At which share of P replaced by As does the mean nearest-neighbour distance of Al5InP6 (Cm) reach 2.3870 Å, within 0.0030 Å? Calculations with MACE-MPA-0+D3(BJ) in MACE 0.3.16 answer this. The possible settings are 0, 33.3, 50, 83.3 and 100 %, and no others.

A first calculation at 0 % yields 2.3704 Å.

Since the first run was already at an end of the range and came out too low, all remaining settings lie on one side. 33.3 % is next and gives 2.3865 Å.

That matches 2.3870 Å within tolerance, so the search stops here, after two runs.